At which share of Zn replaced by Mg does the density of ZnSiN2 (R3m) reach 4.0 g/cm³, within 0.1 g/cm³? This section answers the question with PBE+D3(BJ) calculations in GPAW 26.7.0. Calculations are available only at 0, 33.3, 66.7 and 100 %.

The search starts at 33.3 %, where the result is 4.2 g/cm³. A value above the target after one run leaves the direction open, so the next run is placed at 100 %. The result is 3.1 g/cm³. With the target bracketed by 33.3 % and 100 %, the next calculation uses 66.7 %, yielding 3.6 g/cm³. The neighbouring settings 33.3 % and 66.7 % give results on either side of 4.0 g/cm³, both outside the tolerance. No setting in the search satisfies it. The best available is 33.3 %, with 4.2 g/cm³, while a linear estimate puts the target at about 44 %.